At which biaxial strain in the (0001) plane does the density of SiC (wurtzite) reach 3.163 g/cm³, within 0.006 g/cm³? Calculations with PBEsol in GPAW 26.7.0 answer this. Runs could be performed at -0.75, 0, +0.75 and +1.5 % and at no other settings.

At 0 %, the first run yields 3.202 g/cm³. The value so far was too high. Since stretching a crystal usually lowers its density, the next run moved to +1.5 %, which gave 3.118 g/cm³. A straight line through the last two runs reaches the target at about +0.70 %. The nearest available setting is +0.75 %, which gives 3.160 g/cm³. The result falls within the tolerance, which concluded the search.